Tuning the density of Ba2Zr2Ti3O12 (R-3) by strain along [11-20] under uniaxial stress

The task is to locate the strain along [11-20] under uniaxial stress for which the density of Ba2Zr2Ti3O12 (R-3) equals 5.421 g/cm³, with a tolerance of 0.005 g/cm³. All runs use PBEsol in VASP. Because the runs were restricted to 0, +1.5, +3 and +4.5 %, intermediate settings are not considered here.

Starting at +3 %, the calculation returns 5.454 g/cm³. As the result is too high and stretching a crystal usually lowers its density, the search moves to +4.5 %. That run gives 5.419 g/cm³. That value is acceptable, and the search is complete.